The formation energy across crystals that contain cadmium and a match to the target

I went looking among 13 crystals that contain cadmium for one with a formation energy of -1.381 eV/atom (tolerance 0.050 eV/atom), running GPAW 26.7.0 with PBEsol on one candidate after another.

The mean atomic mass is already known for every candidate, and I list it below.

| candidate | structure | mean atomic mass (u) |
|---|---|---|
| Cd7Pd | Pmm2 | 112 |
| Cd3Te2S | P3m1 | 104 |
| CdSiH2O4 | Pm | 26 |
| Zn4CdO5 | Cm | 45 |
| Cd5TeSe4 | C2/m | 101 |
| TiVCd3Cu3 | P4mm | 78 |
| ZnCd3TeSe2S | Cm | 90 |
| Zn2Cd2Te2SeS | Pm | 90 |
| Cd3HgTe3S | P3m1 | 119 |
| Al2CdPt | P-3m1 | 90 |
| MgCd2HgSe4 | Cm | 96 |
| Cd2Pb2Te3Se | P3m1 | 138 |
| MgZn2Cd3O6 | C2 | 49 |

I chose with one rule in mind: for crystals that contain cadmium, earlier results show the mean atomic mass and the formation energy mostly rise together, so a higher mean atomic mass points to a higher formation energy.

I started with ZnCd3TeSe2S, whose formation energy came out at -0.535 eV/atom.

That was too high. I tried Zn4CdO5 next, with a mean atomic mass of 45 u, which is lower, and found -1.355 eV/atom.

So this one fits, and I did not need to look further.